Using VASP 6.6.1 at the PBE level, we search for the pressure at which TiAl2PbO6 (P4/mmm) attains a lattice parameter c of 7.43 Å, to within 0.01 Å. Runs are available exclusively at 0, 2.5, 5 and 10 GPa, and no intermediate settings were examined.

A first run is performed at 0 GPa and gives 7.47 Å. The result to date is too high. It is established that pressure usually shortens the lattice parameters, so the search continues with 5 GPa, for which a value of 7.40 Å is obtained.

From a linear estimate through the last two points, the target should lie at roughly 2.9 GPa. At 2.5 GPa, the closest available setting, we obtain 7.43 Å. The result agrees with 7.43 Å to within the tolerance, so the search ends here, after three runs in total.